Among 15 crystals with the spinel structure, we look for one with a band gap of 1.721 eV, within 0.100 eV, calculating each candidate separately with LAK in VASP 6.6.1. Structural relaxation was done beforehand, with r2SCAN. The candidates and their known values of the mean atomic mass are given below.

```
candidate  mean atomic mass (u)
ZnCu2O4                    36.6
MgCr2S4                    36.6
ZnRh2O4                    47.9
CdRh2O4                    54.6
LiV2O4                     24.7
V2AlO4                     27.6
MgIn2O4                    45.4
CaIn2O4                    47.7
Cr2CoO4                    32.4
V2CoO4                     32.1
MnCr2S4                    41.0
MgRh2O4                    42.0
Ga2CdO4                    45.1
NaTi2O4                    26.1
CdAl2O4                    32.9
```

The choice here is guided by earlier results for crystals with the spinel structure: a higher mean atomic mass mostly comes with a larger band gap.

The first candidate is LiV2O4, and its band gap comes out as 0.000 eV. The result lies below the target. The next candidate therefore has a higher mean atomic mass: ZnCu2O4, at 36.6 u, which gives 0.574 eV. To bring the value up, the search moves to a higher mean atomic mass. With 45.4 u, MgIn2O4 is chosen, and it gives 2.824 eV. A linear estimate based on the last two results points to a mean atomic mass of about 41.1 u, and MnCr2S4, the nearest remaining candidate at 41.0 u, yields 1.367 eV. A linear estimate from the last two results places the target near a mean atomic mass of 42.1 u. The closest remaining candidate is MgRh2O4 (42.0 u), which yields 1.780 eV. The result is close enough to 1.721 eV, so this crystal is the one the search was looking for.